This part concerns AlWAs (I4mm). Using PBEsol calculations in GPAW 26.7.0, I search for the thickness of a film with (110) faces at which its surface energy is 2.008 J/m², give or take 0.005 J/m². For this question I am limited to the settings 4.6, 7, 9.3 and 11.6 Å, and I cannot place runs between them.

My first calculation was at 11.6 Å. The result is 2.018 J/m². Since the first value, taken at one end of the available settings, was too high, the remaining candidates all lie on a single side. Next comes 7 Å, and it gives 1.979 J/m². Between 7 Å and 11.6 Å the value must pass the target, so I calculated at 9.3 Å next and got 2.005 J/m². This is within the tolerance, so I stopped the search after three runs.